This search looks for a mean nearest-neighbour distance of 2.5502 Å, within 0.0300 Å, among 12 crystals that contain neodymium. Each candidate is calculated in turn, using PBE in VASP.

The mean atomic mass is already known for each candidate:

| candidate | mean atomic mass (u) |
|---|---|
| NdPd2As2 (I4/mmm) | 101.4 |
| NdN (rock salt) | 79.1 |
| NdTe (rock salt) | 135.9 |
| NdS (rock salt) | 88.2 |
| NdFe2Sb2 (I4/mmm) | 99.9 |
| NdGaGe (P-6m2) | 95.5 |
| NdSe (rock salt) | 111.6 |
| NdFeO3 (cubic perovskite) | 49.6 |
| NdO (rock salt) | 80.1 |
| Ba2NdNbO6 (C2/m) | 60.8 |
| NdFeCuSi3 (P-6m2) | 58.0 |
| NdRuO3 (cubic perovskite) | 58.7 |

Earlier results for crystals that contain neodymium show that those with a higher mean atomic mass mostly have a larger mean nearest-neighbour distance. This guides the choice.

First we calculate NdSe. The mean nearest-neighbour distance is 3.0165 Å. This is too high. So a crystal with a lower mean atomic mass is next: NdN, with 79.1 u. It gives 2.5489 Å. This is the one that was looked for. The search stops after two runs.